# Tuning the mean nearest-neighbour distance of TaN (WC type) by strain along [0001] under uniaxial stress

This entry seeks the strain along [0001] under uniaxial stress at which TaN (WC type) has a mean nearest-neighbour distance of 2.211 Å. A deviation of 0.002 Å is accepted. The runs use LDA in SIESTA 5.4.2. Only the settings 0, +1.5, +3 and +4.5 % are available for runs.

At 0 % the result is 2.202 Å. The value so far is too low. It is known that stretching a crystal usually moves its atoms apart. The next setting is chosen on the side this points to. That setting is +3 %. It gives 2.223 Å.

The last two runs define a straight line. It meets the target at about +1.3 %. At +1.5 %, the nearest setting, the value is 2.212 Å. This is close enough to the target. No further runs are needed.